**Progress report: strain along [110] under uniaxial stress and the transverse strain of SrTiO3 (cubic perovskite)**

For SrTiO3 (cubic perovskite), I want to know at which strain along [110] under uniaxial stress the transverse strain equals 0.46 % to within 0.06 %. I run CP2K 2026.2 with PBE at a series of settings to find out. I have set up calculations at -2.4, -1.2, +1.2 and +2.4 % only. Settings between these values are not possible.

I started at -1.2 %, which gives 0.29 %. The value so far was too low. Since a crystal that is stretched in one direction usually shrinks across it, I moved to -2.4 %, on the side this points to, and obtained 0.60 %. The results for -2.4 % and -1.2 %, two neighbouring settings, bracket the target of 0.46 %, but both are outside the tolerance, so the search ends without a match. My closest result is 0.60 %, for -2.4 %. A straight line between the two results meets the target at about -1.9 %.